A target mean nearest-neighbour distance among crystals of space group I-4m2

The goal is a crystal with a mean nearest-neighbour distance of 2.469 Å, within 0.020 Å. The candidates are 13 crystals of space group I-4m2. We compute them one after another with PET-OMat-S in UPET.

The table below lists the known mean atomic mass of each candidate.

```
candidate   mean atomic mass (u)
Al2Ga5InN8                 39.34
ZrMnOsW                   130.06
Nb4CN2                     58.81
Al2GaAsN2                  37.77
Ga2BP3                     40.53
ZrFePdSi2                  61.93
AlIn4As3P2                 77.30
Ga3Sb2P                    80.61
Si2Ge                      42.93
MnNiSb                     78.46
Ge4Sn                      81.85
Si2Ge3Sn                   65.46
Al2Ga2InP5                 46.31
```

The choice of candidates follows a trend in earlier results for crystals of space group I-4m2. There, a higher mean atomic mass mostly comes with a larger mean nearest-neighbour distance.

The first candidate is Ga3Sb2P. Its mean nearest-neighbour distance comes out as 2.563 Å. This exceeds the target. The next candidate has a lower mean atomic mass. We choose Si2Ge3Sn, with 65.46 u, which yields 2.482 Å. The target, 2.469 Å, is thus met by this crystal. In total the search took two runs.